**Finding a set ionisation energy among films with (0001) faces**

This entry searches 15 films with (0001) faces for one with an ionisation energy of 7.04 eV, within 0.10 eV. Candidates are calculated one by one with LDA in VASP 6.6.1.

Known band gap, taken from earlier calculations, per candidate:

```
candidate         crystal structure                              film  band gap (eV)
SiSn(0001)                     R-3m                   6.9 Å, H-capped            0.7
GaP(0001)                      R-3m                             6.3 Å            1.5
Al2O3(0001)                    R-3c                             6.5 Å            5.0
Te(0001)                     P3_121                            11.9 Å            0.2
MgCd2Sn3O9(0001)                  –           15 Å, Mg at the surface            1.7
ZnCd2Sn3O9(0001)                  –           15 Å, Zn at the surface            1.6
ScInO3(0001)                    R-3                             9.5 Å            3.0
La2O3(0001)                   P-3m1                             5.9 Å            3.9
Ag3AuS2(0001)                   R32                             8.2 Å            1.0
GaInO3(0001)                    R-3                            18.6 Å            1.8
KMo3S3(0001)                 P6_3/m                             8.8 Å            0.2
LaCl3(0001)                  P6_3/m                            10.8 Å            3.9
Si3F(0001)                        –  10 Å, H-capped, F at the surface            0.5
Si15Sb2N18(0001)                  –            7 Å, Sb at the surface            1.5
GeO2(0001)                   P3_221                             9.4 Å            3.0
```

For films with (0001) faces, band gap and ionisation energy mostly rise together: a larger band gap, a higher ionisation energy. This guides which candidate comes next.

Starting with SiSn(0001) gives an ionisation energy of 4.80 eV.

That is too low. So the next candidate has a larger band gap: La2O3(0001), with 3.9 eV. It gives 5.82 eV.

The result is below the target. Al2O3(0001) has a larger band gap (5.0 eV) and is tried next. It gives 7.06 eV.

This is the one that was looked for, with the target of 7.04 eV met.